### Finding a crystal with a chosen maximum zone-centre phonon frequency without LO shift among crystals of three elements

The question is which of 12 crystals of three elements has a maximum zone-centre phonon frequency without LO shift of 117.9 cm⁻¹, to within 10.0 cm⁻¹. To answer it, we calculate the maximum zone-centre phonon frequency without LO shift candidate by candidate, using r2SCAN in VASP.

Before we start, it helps to look at the mean nearest-neighbour distance of each candidate. These values come from earlier calculations:

<table>
<tr><th>candidate</th><th>mean nearest-neighbour distance (Å)</th></tr>
<tr><td>Cd3Te2Se (P-3m1)</td><td>2.958</td></tr>
<tr><td>TaCo2Ru (P4/mmm)</td><td>2.618</td></tr>
<tr><td>AlAuTe2 (P-3m1)</td><td>2.883</td></tr>
<tr><td>ZrNbN2 (P4/mmm)</td><td>2.247</td></tr>
<tr><td>Mg4PBr5 (P-62m)</td><td>2.562</td></tr>
<tr><td>Ga3Sb2As (Imm2)</td><td>2.529</td></tr>
<tr><td>InAsS4 (I-4)</td><td>2.228</td></tr>
<tr><td>GaIn2Sb3 (Imm2)</td><td>2.720</td></tr>
<tr><td>Ag3SI (R3)</td><td>2.639</td></tr>
<tr><td>YTlAu2 (Heusler)</td><td>3.050</td></tr>
<tr><td>In3Sb2As (I-4m2)</td><td>2.757</td></tr>
<tr><td>MgIr2Ge (Heusler)</td><td>2.637</td></tr>
</table>

For crystals of three elements, a larger mean nearest-neighbour distance mostly goes with a lower maximum zone-centre phonon frequency without LO shift, as earlier results show. That helps us decide which candidate to try.

For In3Sb2As, the first one we try, the maximum zone-centre phonon frequency without LO shift is 196.3 cm⁻¹. To bring the value down, we go to a crystal with a larger mean nearest-neighbour distance: Cd3Te2Se, at 2.958 Å. This gives 140.1 cm⁻¹. A linear estimate based on the last two results points to a mean nearest-neighbour distance of about 3.037 Å. We pick YTlAu2, whose mean nearest-neighbour distance of 3.050 Å is nearest among the remaining crystals, and get 123.1 cm⁻¹. So this is the crystal we were looking for, and the search stops here after three runs.